### Search among crystals that contain niobium for a given transverse speed of sound

The question is which of 9 crystals that contain niobium has a transverse speed of sound of 4.1 km/s, within 0.1 km/s. The transverse speed of sound is calculated with PBEsol in the unnamed code, one candidate after the other.

The table lists the mean nearest-neighbour distance of each candidate from earlier calculations.

```
candidate           mean nearest-neighbour distance (Å)
Ta4NbMo (C2/m)                                     2.77
Nb2As3P (Cm)                                       2.57
NbMo3 (Cmmm)                                       2.70
Ba2TiNbO6 (P4/mmm)                                 2.17
NbV2Si6 (C222)                                     2.49
NbVMo (I4mm)                                       2.67
Nb2Ru (I4/mmm)                                     2.74
NbWO4 (I-4m2)                                      1.99
TiNbMo2 (Heusler)                                  2.74
```

In earlier results for crystals that contain niobium, the mean nearest-neighbour distance and the transverse speed of sound mostly move in opposite directions. A larger mean nearest-neighbour distance points to a lower transverse speed of sound. This guides the search. First candidate: NbVMo. Result: 2.3 km/s. Too low. We pick a candidate with a smaller mean nearest-neighbour distance, Ba2TiNbO6 (2.17 Å). The result is 4.1 km/s. This is the crystal the search looked for.